### Looking for the strain along [001] under uniaxial stress that gives AlInP2 (P-4m2) the wanted band gap

Goal for AlInP2 (P-4m2): find the strain along [001] under uniaxial stress at which its band gap reaches 1.61 eV, within 0.01 eV. We calculate this with PBE in GPAW 26.7.0. The available settings are limited to -3, -2, -1 and 0 %, and the answer must be sought among these.

First run at 0 %: 1.57 eV. Since the first run already used an extreme setting and its value was too low, the search can only move one way. -1 % is next and gives 1.61 eV. That matches 1.61 eV within the tolerance. Search finished.